## The ionisation energy of GeSe (single layer) as a function of share of Se replaced by S

Calculations with PBEsol, run in GPAW, were set up to find the share of Se replaced by S at which the ionisation energy of GeSe (single layer) reached 4.54 eV, give or take 0.01 eV. Only a fixed set of settings was available for the simulations: 0, 25, 50, 75 and 100 %.

Starting at 25 %, the calculation returned 4.35 eV. That was too low, and a single run could not show which way to go, so a second run followed at 0 %. It gave 4.28 eV. A straight line through the last two runs reached the target at about 93 %. The nearest available setting was 100 %, which gave 4.54 eV. This result fell within the tolerance, so no further runs were needed. In all, the search took three runs.